For RuO2 (rutile), the strain along [110] under uniaxial stress is sought at which the volume per atom comes to 10.443 Å³ (within 0.008 Å³). Calculations with PBEsol in VASP 6.6.1 were used for this. The available settings are limited to 0, +0.75, +1.5 and +2.25 %.

A first calculation was made at 0 %, giving 10.286 Å³. The value so far is too low. Since stretching a crystal usually gives it more volume, the next run uses +0.75 %, which gives 10.337 Å³.

A linear estimate from the last two runs puts the target at about +2.31 %. The closest setting available, +2.25 %, was used and gives 10.439 Å³. The target of 10.443 Å³ is thus met within tolerance, and the search stops here.